This section determines the biaxial strain in the (10-10) plane at which the volume per atom of NbP (WC type) equals 15.598 Å³ to within 0.020 Å³, using r2SCAN calculations in VASP 6.6.1. The set of settings at which runs are possible is limited to -2.25, -1.5, -0.75 and 0 %.

The initial run is made at 0 % and yields 15.978 Å³. The current value is too high. It is known that stretching a crystal usually gives it more volume. The search therefore moves to -1.5 %, which yields 15.725 Å³. Linear estimation from the last two results places the target near -2.25 %. The closest setting available is -2.25 %, where the value is 15.602 Å³. This value meets the target of 15.598 Å³ within the tolerance, and no further run is needed.

The following table collects all runs described above, in chronological order.

| strain (%) | volume per atom (Å³) |
|---|---|
| 0 | 15.978 |
| -1.5 | 15.725 |
| -2.25 | 15.602 |